### Crystals of space group Pm: search for a prescribed mean nearest-neighbour distance

The aim is to identify which of 17 crystals of space group Pm has a mean nearest-neighbour distance of 2.15 Å, within 0.02 Å. The mean nearest-neighbour distance is calculated for one candidate at a time, using MACE-MPA-0 in MACE.

For all candidates, the mean atomic mass is available in advance. The values are as follows.

```
candidate,mean atomic mass (u)
Fe3CoB4,33.71
ZrNbSi2,60.08
Pt5IrSiGe2,149.00
ZrNi2PtSi4,64.50
Ni2PtIrSi4,77.13
YScGaN3,40.93
Ni3IrSi2Ge2,71.22
SiGe5SnC5,47.50
MgZn2CuO4,35.33
Al2Ga2As3P,56.14
Si5GeSn2,56.31
Ni5PtSi4Ge2,62.18
GeSn5N8,55.59
HfTiNi2Si4,57.01
Si11Ge5,42.01
ZrSi3GeSnN8,34.21
Ni3PdSi3Ge,54.92
```

Earlier results for crystals of space group Pm show that those with a higher mean atomic mass mostly have a larger mean nearest-neighbour distance. This relation is used to guide the choice of candidates. Starting with Ni3PdSi3Ge, the result obtained is 2.34 Å. This is too high, so a crystal with a lower mean atomic mass is chosen next: Fe3CoB4, with a mean atomic mass of 33.71 u. It gives 1.96 Å. A straight line through the last two results places the target at a mean atomic mass of about 44.31 u. Of the remaining candidates, Si11Ge5 comes closest, at 42.01 u, and gives 2.38 Å. Fitting a straight line to the last two points gives a mean atomic mass of roughly 37.46 u for the target. Among the candidates left, MgZn2CuO4, with 35.33 u, is closest. Its result is 1.98 Å. Being below the target, this result points to a crystal with a higher mean atomic mass. YScGaN3, whose mean atomic mass is 40.93 u, gives 2.15 Å. This is the crystal that was sought, and the search concludes here.